## Searching among crystals of space group I4/mmm for a crystal with a set effective electron mass

The task is to find, among 8 crystals of space group I4/mmm, one with an effective electron mass of 0.50 mₑ to within 0.01 mₑ. I run LAK in VASP for one candidate after another. The crystal structures used here had been relaxed beforehand with PBEsol. I list below the known minimum direct gap of the candidates, as obtained in earlier calculations.

```
candidate,minimum direct gap (eV)
YSc2AlN4,0.972
La2MgO4,3.159
YSc2InN4,1.257
Ca5Te4O,1.599
Mg3Cd2O5,3.132
Li3ICl2,5.759
Ba3Pb2O7,1.209
MgSc2O4,3.693
```

Among crystals of space group I4/mmm, a larger minimum direct gap has mostly gone with a larger effective electron mass in earlier results, and this guides my choice. First I calculate YSc2InN4 and get 0.37 mₑ. Too low, so I move to a larger minimum direct gap and pick Mg3Cd2O5 (3.132 eV). The result is 0.28 mₑ. With Mg3Cd2O5 the result went the wrong way, which shows that the minimum direct gap is not the only factor. I carry on. To bring the value up, Li3ICl2 is chosen (minimum direct gap 5.759 eV, larger). Result: 0.50 mₑ. That matches the target of 0.50 mₑ within the tolerance, and I stop after three runs.